The task is to find the pressure at which the density of BaNi2As2 (I4/mmm) reaches 7.618 g/cm³, within 0.070 g/cm³. This is answered by calculations with PBEsol in GPAW. A run may be performed at each of the settings 0, 4, 8 and 16 GPa, but at no other setting.

Starting at 0 GPa, the calculation gives 6.923 g/cm³.

The result so far is too low, and since pressure raises the density, the setting 8 GPa is the appropriate next step. It gives 7.609 g/cm³. This lies within the tolerance of the target value, and no further runs are needed.